Looking for a target band gap among crystals of space group R3m that contain nitrogen

Out of 8 crystals of space group R3m that contain nitrogen, we want the one with a band gap of 2.853 eV, give or take 0.060 eV. Each candidate gets its own vdW-DF-cx run in SIESTA. One thing to know: the crystal structures came from an earlier relaxation with PBEsol.

Here's the mean atomic mass of each candidate. That part is known already.

\begin{tabular}{lr}
\hline
candidate & mean atomic mass (u) \\
\hline
Ni3Sn2IN & 79.2 \\
In4As2PN & 81.8 \\
Sc2Al2InN5 & 32.9 \\
CaPCN & 24.3 \\
InAlN2 & 42.5 \\
YSc3Al3N7 & 28.8 \\
AlBN2 & 16.5 \\
HfTiCN & 63.1 \\
\hline
\end{tabular}

For crystals of space group R3m that contain nitrogen, a higher mean atomic mass mostly goes with a smaller band gap. That is what earlier results show. So it guides our choice.

For CaPCN, the band gap is 1.414 eV. That's our starting point. Too low. So next we want a lower mean atomic mass. That's AlBN2, at 16.5 u. It gives 2.870 eV. So this is the crystal we were looking for.